The search for a given estimated Vickers hardness among crystals of space group Imm2

This section searches 9 crystals of space group Imm2 for one whose estimated Vickers hardness equals 3.73 GPa, allowing a deviation of 0.10 GPa. Each candidate is calculated separately in VASP 6.6.1 with PBEsol. Earlier calculations provide the bulk modulus for every candidate. These values are collected below.

```
candidate   bulk modulus (GPa)
Ga3AsP2                     79
AlGa2As2P                   76
GaIn2Sb2As                  49
Al3Sb2P                     62
Al3AsP2                     82
Ga3In2Sb5                   47
In3AsP2                     63
B3AsP2                     160
AlIn2SbP2                   62
```

In selecting candidates, use is made of the observation, based on earlier results for crystals of space group Imm2, that a higher bulk modulus is mostly associated with a higher estimated Vickers hardness.

1. Starting with AlIn2SbP2, the calculated estimated Vickers hardness is 4.61 GPa.
2. To lower the result, a candidate with a lower bulk modulus is selected, namely GaIn2Sb2As (49 GPa). It yields 3.70 GPa.

This crystal is therefore the one that was sought, and the search ends after two runs.